Which of 9 single layers has an ionisation energy of 8.699 eV, within 0.100 eV? The ionisation energy is calculated with HSE06@PBE in GPAW 26.7.0 for one candidate at a time. All calculations start from structures relaxed beforehand with r2SCAN.

The table below lists the band gap of every candidate, taken from earlier calculations.

\begin{tabular}{lr}
\hline
candidate & band gap (eV) \\
\hline
SnS & 2.236 \\
Zn3SiPb2Cl18 & 2.764 \\
CdGeBr6 & 2.622 \\
Hg3SiPb2Cl18 & 2.511 \\
Bi2Sb2Te4SeS & 1.174 \\
ZnGeBr6 & 2.630 \\
Zr3TeSeS4 & 1.629 \\
BiBrO & 3.349 \\
HgGeBr6 & 2.488 \\
\hline
\end{tabular}

Within single layers, earlier results link a larger band gap to a higher ionisation energy in most cases. The candidates are chosen accordingly. First, Bi2Sb2Te4SeS is calculated, giving an ionisation energy of 5.430 eV. To raise the value, the next candidate is Zn3SiPb2Cl18, with a larger band gap of 2.764 eV. Its result is 8.746 eV. This is the crystal that was looked for, and the search ends.